We searched for the biaxial strain in the (11-20) plane that brought the volume per atom of MgSnN2 (P3m1) to 14.8 Å³, to within 0.1 Å³, using PBE calculations in VASP. Only a fixed set of settings was available for the simulations: -1.6, -0.8, 0, +0.8 and +1.6 %.

The search began at 0 %, which gave 14.4 Å³. The value so far was too low. Since stretching a crystal usually gives it more volume, the next run used +1.6 %, which gave 14.8 Å³. That was close enough to 14.8 Å³, and the search ended after two runs.